**Reaching a chosen in-plane stress in In2S3 (R-3m) by adjusting biaxial strain in the (0001) plane**

At which biaxial strain in the (0001) plane does the in-plane stress of In2S3 (R-3m) reach -2.343 GPa, within 0.200 GPa? To answer this, calculations with LDA in CP2K 2026.2 are run at several settings. The calculations, however, can only be carried out at -1.5, -0.75, +0.75 and +1.5 %, and at no other settings.

The first run, at -0.75 %, gives -1.164 GPa. The result up to this point is too high. It is known that more stretching needs more tensile stress, so the setting has to be shifted accordingly, and with -1.5 % the calculation gives -2.393 GPa. The result is close enough to the target value of -2.343 GPa to fall within the tolerance, and the search is complete after two runs.